A worked search: density across crystals of space group R-3c

Here we search among crystals. There are 12 crystals of space group R-3c to choose from. We want a density of 2.97 g/cm³ (within 0.20 g/cm³). Each calculation uses VASP 6.6.1 with PBE and covers one candidate.

The table below lists the mean atomic mass of each candidate. These values are already known.

```
candidate,mean atomic mass (u)
Cd3Cl2,81.6
Nb3Br2,87.7
Be2H3,4.2
CaPtS3,66.3
Ta3Br2,140.5
Sr3Si2,63.8
Be2S3,22.8
Mg2O3,19.3
LiNbO3,29.6
Si3Sb2,65.6
Ga3I2,92.6
Na3I2,64.6
```

For crystals of space group R-3c, past results show a trend. When the mean atomic mass is higher, the density is mostly higher as well. We let this guide the search.

The first candidate is LiNbO3. Its density comes out at 4.53 g/cm³.

Above the target, so the next candidate should have a lower mean atomic mass. Be2H3, at 4.2 u, gives 1.10 g/cm³.

From a straight line through the last two results, we expect the target near a mean atomic mass of 18.0 u. Among those left, Mg2O3 is nearest, with 19.3 u. There we get 2.88 g/cm³.

This crystal meets the target, 2.97 g/cm³, and we stop after three runs.